## LaPd2Ge2 (I4/mmm): finding the pressure that gives the wanted maximum zone-centre phonon frequency without LO shift

At which pressure does the maximum zone-centre phonon frequency without LO shift of LaPd2Ge2 (I4/mmm) come to 244.4 cm⁻¹, within 1.0 cm⁻¹? We run PBE calculations in the unnamed code to find out. We restrict the search to 0, 2, 4 and 6 GPa, since the setup allows runs at these settings only.

The first run, at 0 GPa, gives 214.6 cm⁻¹. Because the first run starts at the end of the available range and falls short of the target, the search continues only on the remaining side. Setting 4 GPa follows and yields 235.1 cm⁻¹. The last two runs define a straight line that meets the target at roughly 5.8 GPa. We take 6 GPa, the nearest available setting, and obtain 244.1 cm⁻¹. The result matches 244.4 cm⁻¹ within the tolerance, and the search stops after three runs.